**Target maximum zone-centre phonon frequency without LO shift for ZrPI (single layer): search over biaxial strain in its plane**

The aim is to find the biaxial strain in its plane at which the maximum zone-centre phonon frequency without LO shift of ZrPI (single layer) reaches 314.3 cm⁻¹, within 1.0 cm⁻¹. This is determined by calculations with PBEsol in VASP. Runs can be performed at 0, +1, +2 and +3 %, and at no other setting.

The first run, at +2 %, gives 305.1 cm⁻¹.

Too low so far. The direction cannot be inferred from a single run, so the next run is at +1 %, with a result of 313.8 cm⁻¹. This lies within the tolerance of the target value, and the search ends here.